### Candidates among crystals that contain magnesium for a wanted minimum direct gap

The question was which of these 8 crystals that contain magnesium has a minimum direct gap of 1.7 eV, give or take 0.1 eV. I ran the candidates one by one with PBE in CP2K. Here is the formation energy of each candidate from earlier calculations.

```
candidate,structure,formation energy (eV/atom)
Mg2Zn3O5,C2/m,-1.78
MgHf2O5,Cmcm,-3.35
MgHfAl2O6,Imm2,-3.02
Li2MgTa2O7,I4/mmm,-2.62
Mg5Te3Se2,R3m,-0.99
Mg2TiSnO6,R3,-2.39
MgZnO2,Pmmn,-1.91
MgPb2F6,I4/mmm,-2.70
```

Earlier results for crystals that contain magnesium show that those with a higher formation energy mostly have a smaller minimum direct gap. I used that to pick the next candidate. First up was Mg2TiSnO6. The result was 3.0 eV. That is too high, so I picked a crystal with a higher formation energy: Mg2Zn3O5, at -1.78 eV/atom. It gave 2.6 eV. The result was above the target. So I went to a higher formation energy and chose Mg5Te3Se2 (-0.99 eV/atom). That gave 1.7 eV. This one fits, so I stopped here.